Here the question is which of 11 crystals that contain indium reaches a minimum direct gap of 1.36 eV, within 0.06 eV. The candidates are calculated with PBE in VASP 6.6.1, one at a time. Before these calculations, the structures had been relaxed with another method, PBEsol.

The mean atomic mass is already known for every candidate and is listed in the table below.

| candidate | mean atomic mass (u) |
|---|---|
| ScAlInN3 (Imm2) | 38 |
| InAsF4 (Cmmm) | 44 |
| In2S3 (R-3c) | 65 |
| AlInP2 (R3m) | 51 |
| GaInP2 (I-42d) | 62 |
| NbInO4 (Cmmm) | 45 |
| GaIn3P4 (R3m) | 67 |
| Sc5InN6 (C2/m) | 35 |
| Al5In3N8 (Pm) | 37 |
| ScGaInN3 (Cm) | 45 |
| AlIn2Sb2P (Imm2) | 89 |

The choice is guided by earlier results for crystals that contain indium. In these, a higher mean atomic mass mostly comes with a smaller minimum direct gap.

Our first choice is ScAlInN3, and its minimum direct gap turns out to be 2.09 eV.

This is above the target. A higher mean atomic mass should help. GaInP2 has a mean atomic mass of 62 u, and its result is 1.21 eV.

As the value falls short of the target, a crystal with a lower mean atomic mass is chosen next. This is AlInP2, at 51 u, and the result is 1.63 eV.

After three runs, it is worth taking stock. The rule behind the search, together with the values computed so far, places the wanted mean atomic mass between 51 u and 62 u. None of the candidates left to try has a value in that interval, so the search stops at this point. Of the crystals computed, GaInP2 came closest, at 1.21 eV.